This section searches 8 crystals of space group Fd-3m for one with a formation energy of -3.169 eV/atom. A deviation of 0.080 eV/atom is allowed. Each candidate is calculated separately with LDA in VASP 6.6.1.

The following table gives the mean atomic mass of each candidate, which is already known.

```json
[
  {"candidate": "MnNiS2", "mean atomic mass (u)": 44.44},
  {"candidate": "NaAg3S2", "mean atomic mass (u)": 68.45},
  {"candidate": "SiO2", "mean atomic mass (u)": 20.03},
  {"candidate": "FeNiS2", "mean atomic mass (u)": 44.66},
  {"candidate": "GeO2", "mean atomic mass (u)": 34.88},
  {"candidate": "RbMo2O6", "mean atomic mass (u)": 41.48},
  {"candidate": "SnO2", "mean atomic mass (u)": 50.24},
  {"candidate": "CoRh", "mean atomic mass (u)": 80.92}
]
```

The choice of candidate follows earlier results. For crystals of space group Fd-3m, the mean atomic mass and the formation energy mostly rise together. First, GeO2 is calculated. The result is -1.786 eV/atom. The value lies above the target. A crystal with a lower mean atomic mass is therefore next. This is SiO2, at 20.03 u. The result is -3.125 eV/atom. This crystal meets the target. No further candidates need to be checked.